Which of 14 crystals of three elements has a minimum direct gap of 1.916 eV, to within 0.100 eV, is determined by calculating one candidate after another with LDA in CP2K. The crystal structures were relaxed beforehand with r2SCAN+D3(BJ). The following table gives the known mean atomic mass of each candidate.

| candidate | mean atomic mass (u) |
|---|---|
| Ga4Se3S (Cm) | 68 |
| Al3B5N8 (P-6m2) | 15 |
| Al2Ge4O11 (P-1) | 31 |
| Ga2Ge4O11 (P-1) | 36 |
| Ga3InS4 (P3m1) | 57 |
| AlB7N8 (Cm) | 13 |
| ScB5N6 (P-62m) | 15 |
| Sb4Te3Se3 (Cm) | 111 |
| AlB5N6 (P-62m) | 14 |
| In2Ge4O11 (P-1) | 41 |
| AlB6N7 (Fmm2) | 14 |
| ScHO2 (Cmc2_1) | 19 |
| Bi5SbTe9 (Cm) | 154 |
| C4S3Cl4 (P-1) | 26 |

Candidates were chosen with reference to earlier results for crystals of three elements, which show that a higher mean atomic mass mostly goes with a smaller minimum direct gap. The search is started with Bi5SbTe9, which gives 0.308 eV. Since the value is too low, the search moves to a lower mean atomic mass. For Ga4Se3S, with 68 u, 0.857 eV is obtained. A crystal with a lower mean atomic mass is required because the result lies below the target. Al2Ge4O11, with a mean atomic mass of 31 u, is calculated next and gives 2.166 eV. From a linear estimate, a mean atomic mass of about 38 u is expected to give the target. The calculation is therefore performed for Ga2Ge4O11 (36 u), the closest remaining candidate, giving 1.849 eV. This crystal is thus the one sought, and no further candidates were calculated. In total, four runs were made.